The aim is to find the biaxial strain in the (100) plane at which the density of Zr2Hf3C4N (Cm) reaches 10.308 g/cm³, within 0.020 g/cm³. This is determined by calculations with PET-OMat-S in UPET 0.3.1. The admissible settings for a run are limited to -3, -2, -1 and 0 %.

At -3 %, the first run yields 10.762 g/cm³. At this stage the result was too high. It is known that stretching a crystal usually lowers its density. Accordingly, the search moved to -2 %, where the calculated value was 10.602 g/cm³. A straight line through the last two runs reaches the target at about -0.2 %. The nearest available setting, 0 %, gives 10.296 g/cm³. As this is within the tolerance of the target value, no further runs were made. The search required three runs.